Search for a specified band gap among crystals that contain scandium

Calculations with GLLB-SC in GPAW are used to search 12 crystals that contain scandium for a band gap of 3.0 eV, within 0.2 eV. One candidate is calculated at a time. All crystal structures had been relaxed with PBE before the present calculations were made.

For all candidates, the mean atomic mass is available in advance, as given in the following table.

| candidate | structure | mean atomic mass (u) |
|---|---|---|
| ScAlN2 | C2/m | 25.0 |
| ScAlGaInN4 | Cm | 39.1 |
| ScAlO3 | R3c | 24.0 |
| ScAlGaN3 | Imm2 | 30.6 |
| ScGa2BP4 | Pm | 39.9 |
| Sc2GeS4 | I-4m2 | 41.5 |
| ScGaO3 | R3c | 32.5 |
| ScTlS2 | P6_3/mmc | 78.4 |
| YScGa4N6 | Cm | 41.4 |
| ScGaN2 | P3m1 | 35.7 |
| Sc2GaN3 | P-3m1 | 33.6 |
| ScAl3N4 | P3m1 | 22.7 |

Within crystals that contain scandium, earlier results show a smaller band gap for most of those with a higher mean atomic mass. This serves as a guide in choosing among the candidates.

1. Starting with ScGa2BP4, the calculation yields a band gap of 1.4 eV.
2. The result lies below the target, so ScAlGaN3 is taken next because of its lower mean atomic mass of 30.6 u. It gives 3.5 eV.
3. The linear estimate based on the last two results corresponds to a mean atomic mass of approximately 32.8 u. The next candidate is therefore ScGaO3, with 32.5 u, which gives 6.0 eV.
4. Contrary to the rule of thumb, the result for ScGaO3 is further from the target than before. This shows that the mean atomic mass is not all that matters, and the search goes on. Since the result exceeds the target, the next candidate should have a higher mean atomic mass. This is ScGaN2 (35.7 u), which gives 3.6 eV.
5. To lower the result, the next crystal has a higher mean atomic mass: ScAlGaInN4, at 39.1 u. Its calculation gives 3.1 eV.

The search is therefore complete, with this crystal as the result after five runs.